Using VASP 6.6.1 at the r2SCAN level, we searched for the pressure giving BaTiO3 (cubic perovskite) a mean nearest-neighbour distance of 2.1110 Å, within 0.0030 Å. Only 0, 4, 8, 12 and 16 GPa can be used as settings for the runs.

The run at 0 GPa comes out at 2.1644 Å. The value so far is too high. Since pressure usually brings the atoms closer together, the next run uses 8 GPa, which gives 2.1353 Å. Drawing a straight line through the last two results suggests about 14.7 GPa. The nearest setting we can use is 16 GPa, giving 2.1109 Å. That meets the tolerance, and the search finishes after three runs.